At which biaxial strain in the (001) plane does the strain normal to the plane of CrO (P4_2/mmc) reach 1.132 %, within 0.100 %? This was determined by SCAN calculations in VASP 6.6.1. Calculations are available only at -1.6, -0.8, +0.8 and +1.6 %.

The search begins at -0.8 %, where the result is 0.603 %. So far the value is too low. It is known that a crystal that is stretched in a plane usually gets thinner across it. The search therefore continues with -1.6 %, and the result is 1.190 %. The tolerance is satisfied with this run, which concludes the search after two runs.